Calculations with PBEsol in VASP are used to find the strain along [001] under uniaxial stress at which the minimum direct gap of Sc2O3 (C2/m) is 3.886 eV, within 0.005 eV. The available runs are restricted to -3.6, -2.4, -1.2 and 0 %, and no intermediate settings can be computed.

At 0 %, the first calculation yields 3.899 eV. The search began at an extreme of the available settings. The value obtained there was too high, which leaves only settings on one side. Of these, -2.4 % is taken next and gives 3.842 eV. The results at -2.4 % and 0 % lie on opposite sides of the target. At -1.2 %, between these two settings, the value is 3.876 eV. No available setting meets the tolerance. The neighbouring settings -1.2 % and 0 % bracket the target of 3.886 eV, and of these -1.2 % comes closest, with 3.876 eV. Interpolating linearly between them gives an estimate of about -0.7 %.